Target: a volume per atom of 25.182 Å³ for Ga5Sb2As3 (Cm), within 0.070 Å³, reached by adjusting the biaxial strain in the (001) plane. Each run is a MACE-MPA-0 calculation in MACE. Only the settings -3.6, -2.4, -1.2 and 0 % can be used for runs.

The first run is made at 0 %. Result: 26.024 Å³. The value so far is too high. Since stretching a crystal usually gives it more volume, -2.4 % was run next. It gave 25.331 Å³. Not far enough yet. Continuing in the same direction, the run at -3.6 % gives 24.991 Å³. The search ends without a match. Between -3.6 % and -2.4 %, which are adjacent settings, the target of 25.182 Å³ is crossed, but neither result is within the tolerance. Closest: -2.4 %, giving 25.331 Å³. By linear interpolation, the target would be reached at about -2.9 %.